Pressure as a handle on the lattice parameter c of Ba2ZrTiSe6 (Pmm2)

We look for the pressure at which Ba2ZrTiSe6 (Pmm2) has a lattice parameter c of 5.270 Å, within 0.009 Å, using PBE in Quantum ESPRESSO. We can run the calculations at 0, 1.5, 3 and 6 GPa, and at no other settings.

Starting at 3 GPa, we get 5.162 Å. Because pressure usually shortens the lattice parameters, a value that is too low calls for 1.5 GPa next. This run gives 5.210 Å. A straight line through the last two runs reaches the target at about −0.4 GPa. The nearest available setting is 0 GPa, which gives 5.272 Å. This is within the tolerance, so the search ends here.